Search over thickness of a film with (10-10) faces for a set electron affinity of AgCl (wurtzite)

The question is which thickness of a film with (10-10) faces brings the electron affinity of AgCl (wurtzite) to 4.79 eV, within 0.06 eV. Calculations with PBEsol in Quantum ESPRESSO answer it. Runs are possible only at 3.6, 7.3, 10.9 and 14.5 Å.

The first run, at 14.5 Å, gives 4.97 eV. The first setting lay at the edge of the range. The resulting value was too high. The search could only continue in one direction. It continued with 7.3 Å. The value there is 4.77 eV. This matches the target within the tolerance. The search ends here.